Candidates for a target band gap among crystals that contain aluminium

Sought: a crystal, out of 11 crystals that contain aluminium, whose band gap is within 0.100 eV of 6.495 eV. Method: DD-r2SCANH. Program: VASP. One candidate per run. Structures: relaxed with r2SCAN prior to the calculations reported here. The mean atomic mass of each candidate is already known:

```
candidate      structure  mean atomic mass (u)
Al2InSb3           I-4m2                  89.0
LaAl2BiO6         P4/mmm                  49.8
AlN             wurtzite                  20.5
Al2InP3            I-4m2                  43.6
AlGa2InP4          P-42m                  50.6
Sc2AlIn2N5           R3m                  41.7
AlAs         zinc blende                  51.0
TiAlAu      half-Heusler                  90.6
AlAgSiTe4            I-4                  96.2
AlGaInP3            Imm2                  50.7
Mg2AlCuSe4         I-42m                  56.9
```

The selection uses a trend seen in earlier results for crystals that contain aluminium: a higher mean atomic mass mostly comes with a smaller band gap.

1. The search begins with AlGaInP3, for which the calculated band gap is 2.408 eV.
2. Below target, so the next choice is AlN, with a lower mean atomic mass of 20.5 u. It yields 6.553 eV.

With a deviation from 6.495 eV inside the tolerance, this crystal is the one sought.